**Adjusting the share of Ta replaced by Nb to obtain a chosen transverse speed of sound for TaRuSb (half-Heusler)**

This study searches for the share of Ta replaced by Nb that brings the transverse speed of sound of TaRuSb (half-Heusler) to 2.54 km/s, to within 0.01 km/s, using PBEsol calculations in VASP 6.6.1. Only the settings 0, 25, 50, 75 and 100 % were available for the runs.

We start at 100 %, where the calculation yields 2.79 km/s. The opening run sat at one end of the available settings, and the value it produced was too high. The remaining candidates all lie on one side, so 50 % comes next. Its result is 2.66 km/s.

From the last two runs, a linear estimate puts the target at about 4 %. The closest setting available is 0 %, and there the result is 2.55 km/s. That value is close enough to the target of 2.54 km/s, and no further runs are needed.